Here we search for the share of Ca replaced by Mg that gives CaO (rock salt) a Poisson's ratio of 0.204, within 0.002. Each run is a calculation with PBEsol in VASP 6.6.1. For this question, the runs are limited to 0, 25, 50, 75 and 100 %. Other settings cannot be computed here.

Our first run is at 100 %. It gives 0.187.

Here is what we know so far: the first run used the end of the range, and its value is too low. The remaining settings all lie on one side of it. Trying 75 % next, we get 0.203.

We have hit the target of 0.204 closely enough, so no more runs are needed. In total the search took two runs.